Of 13 crystals of space group P4mm, the one whose elastic constant C11 equals 190.0 GPa to within 7.0 GPa is to be identified. Calculations are done singly, with MACE-MPA-0 using MACE.

The table below lists the volume per atom of the candidates, taken from previous calculations.

```
candidate   volume per atom (Å³)
MnCoNi9Pt                  11.56
SrTiRu2Si2                 20.06
Cu2AgPt                    14.42
ZnCo3Ni3Pd                 11.90
CoCu2Mo                    12.73
ScNb3Al12                  15.98
TiFeNiRe                   13.07
VIrRuGe                    13.85
Co2CuAg                    13.14
RhBiSO2                    16.48
Fe2Ni3Pt3                  13.23
MnCu3Sb2                   17.00
Al2CoNi                    12.40
```

Among crystals of space group P4mm, a larger volume per atom has in earlier results mostly gone with a lower elastic constant C11, and the selection is made accordingly. The search began with VIrRuGe. Its elastic constant C11 came out as 351.1 GPa. As the value is too high, the search moved to a larger volume per atom, choosing SrTiRu2Si2 (20.06 Å³). The calculation gave 163.7 GPa. The value lies below the target. The next calculation was for RhBiSO2, which has a smaller volume per atom (16.48 Å³), and the result was 181.4 GPa. Drawing a straight line through the previous two results pointed to a volume per atom of about 14.74 Å³. Among those left, Cu2AgPt (14.42 Å³) was closest. Its result was 213.7 GPa. A linear estimate from the last two results placed the target at a volume per atom of about 15.93 Å³. The nearest candidate left was ScNb3Al12 (15.98 Å³), which gave 197.9 GPa. After five runs, no crystal meeting the condition has been found. The results and the search rule together place the volume per atom of the wanted crystal between 15.98 Å³ and 16.48 Å³, a range that no remaining candidate occupies. Nearest to the target of 190.0 GPa was ScNb3Al12, with 197.9 GPa.